This memo records a search for the biaxial strain in the (100) plane at which GeS (Pnma) reaches a volume per atom of 21.20 Å³, give or take 0.08 Å³. All runs use rev-vdW-DF2 in VASP 6.6.1. My runs are limited to -2.4, -1.2, 0, +1.2 and +2.4 %.

A first calculation at 0 % yields 20.82 Å³. It is known that stretching a crystal usually gives it more volume. The value I have is too low, so I stepped to +2.4 % on the appropriate side and obtained 21.59 Å³. A straight line through the last two runs reaches the target at about +1.2 %. The nearest available setting is +1.2 %, which gives 21.22 Å³. That is within tolerance, so I stopped there.

The complete run log, in order of execution, is as follows.

| strain (%) | volume per atom (Å³) |
|---|---|
| 0 | 20.82 |
| 2.4 | 21.59 |
| 1.2 | 21.22 |